The volume per atom of SiC (zinc blende) was calculated with Quantum ESPRESSO at the PBEsol level for several values of the biaxial strain in the (111) plane, until a value of 10.241 Å³ was reached within 0.010 Å³. The available settings are restricted to -0.5, 0, +0.5 and +1 %.

The first calculation, performed at +0.5 %, yielded 10.425 Å³. The value obtained so far was too high. Since stretching a crystal usually gives it more volume, the search moved to −0.5 %, which gave 10.241 Å³. The deviation from the target of 10.241 Å³ is smaller than the tolerance, and the search was stopped at this point.